## Si7Ge (Pmm2): pressure required for a target lattice parameter a

Search over the pressure for Si7Ge (Pmm2), target lattice parameter a 3.837 Å, tolerance 0.003 Å. Method Tersoff, program LAMMPS. Runs can be set up at 0, 1, 2, 3 and 4 GPa. Intermediate settings are not possible.

The first calculation, at 0 GPa, yields 3.862 Å. The value is too high. Pressure usually shortens the lattice parameters, so the search moves to 1 GPa, which gives 3.848 Å. The last two runs, joined by a straight line, put the target near 1.8 GPa. At 2 GPa, the nearest setting, the result is 3.836 Å. The target was 3.837 Å, and this result is within tolerance. Done.